Which of 15 crystals that contain aluminium has a bulk modulus of 196.66 GPa, within 5.00 GPa? We calculate the bulk modulus of one candidate at a time with MACE-MPA-0 in MACE 0.3.16.

From earlier calculations, the formation energy of each candidate is known. The values are as follows.

```
candidate   structure  formation energy (eV/atom)
Sc5Al2N7        I-4m2                      -1.537
MnAl2Ag        P4/mmm                      -0.177
AlAu2BiO4       P-3m1                      -1.212
TiAlO3            R3c                      -2.983
Sc5MnAl2C2     I4/mmm                      -0.501
Al3Ga3PN5          Cm                      -0.768
Al4Ag3            R3m                      -0.038
AlGaIn2Se6         R3                      -0.508
Al3NiPtRu        P4mm                      -0.794
AlRh        CsCl type                      -1.105
Al3Ga2InP6       P31m                      -0.482
Al4CuPt        P4/mmm                      -0.350
CaZnAl8Co2       Cmmm                      -0.336
Zr2AlSi2         Immm                      -0.753
Al2Ga2CO4          Cc                      -1.924
```

Earlier results for crystals that contain aluminium show that those with a higher formation energy mostly have a lower bulk modulus. This trend guides the choice of candidates. The first candidate is Zr2AlSi2, and its bulk modulus comes out at 134.95 GPa. Since the value lies below the target, we choose Al2Ga2CO4 for its lower formation energy, -1.924 eV/atom. Its result is 95.58 GPa. The value for Al2Ga2CO4 moves the wrong way. Other factors besides the formation energy are at work, so we keep searching. Since the value lies below the target, we choose TiAlO3 for its lower formation energy, -2.983 eV/atom. Its result is 197.26 GPa. That matches the target of 196.66 GPa, and the search ends after three runs.